Using PBE in VASP, I look for the pressure at which K2CuBiBr6 (Fm-3m) reaches a mean nearest-neighbour distance of 2.88 Å, within 0.01 Å. The settings I can compute are limited to 0, 1, 2 and 4 GPa.

I start at 4 GPa and obtain 2.79 Å. So far the result is too low. Because pressure usually brings the atoms closer together, the next run used 2 GPa. It gives 2.85 Å. Fitting a straight line to the last two runs, I expect the target near 1.0 GPa. The run at 1 GPa, the nearest option, gives 2.88 Å. That is within the tolerance, so the search ends here.